I search 8 films that contain indium for a band gap of 0.21 eV ± 0.02 eV, calculating one candidate after another with PBE in VASP.

The table below lists the mean nearest-neighbour distance of every candidate, taken from earlier calculations.

| candidate | crystal structure | film | mean nearest-neighbour distance (Å) |
|---|---|---|---|
| In2SbAs(110) | – | 9 Å, As at the surface | 2.743 |
| In2Au5(001) | – | 12 Å, In at the surface | 2.909 |
| In2Tl3(0001) | – | 14 Å, In at the surface | 3.426 |
| InAg3(11-20) | P-6m2 | 6.1 Å | 2.846 |
| InS(010) | Pnnm | 16.0 Å | 2.570 |
| AlGaIn2Sb4(11-20) | R3m | 6.8 Å | 2.753 |
| GaInAsN(11-20) | P3m1 | 5.6 Å | 2.172 |
| Ga3InAs4(010) | Cm | 8.3 Å | 2.488 |

Earlier results for films that contain indium show that those with a larger mean nearest-neighbour distance mostly have a smaller band gap. I use this to guide the choice.

The search begins with In2Au5(001), with a band gap of 0.00 eV. Below the target, so the next candidate should have a smaller mean nearest-neighbour distance. In2SbAs(110), at 2.743 Å, gives 0.56 eV. Fitting a straight line to the last two results gives a mean nearest-neighbour distance of about 2.847 Å. The nearest candidate left is InAg3(11-20), at 2.846 Å, which gives 0.00 eV. Drawing a straight line through the last two points, I expect the target at a mean nearest-neighbour distance of roughly 2.807 Å. I pick AlGaIn2Sb4(11-20) (2.753 Å) and get 0.23 eV. The result is close enough to 0.21 eV. I take this crystal as the answer.